### Choosing the strain along [111] under uniaxial stress that gives NiSi2 (fluorite) its target transverse strain

Problem: at which strain along [111] under uniaxial stress does the transverse strain of NiSi2 (fluorite) reach 0.29 %, to within 0.06 %? This is answered by calculations with LDA in SIESTA 5.4.2. Only -2, -1, +1 and +2 % may be used as settings for the runs.

We start at -2 % and obtain 0.55 %. The current result is too high. Given that a crystal that is stretched in one direction usually shrinks across it, +1 % is the sensible next choice, and it yields -0.28 %. A straight line through the last two runs reaches the target at about -1.1 %. The nearest available setting is -1 %, which gives 0.26 %. This is within the tolerance of the target, so the search ends here.

All the runs mentioned so far are given in the table below, in the order of calculation.

```
strain (%)  transverse strain (%)
-2                           0.55
1                           -0.28
-1                           0.26
```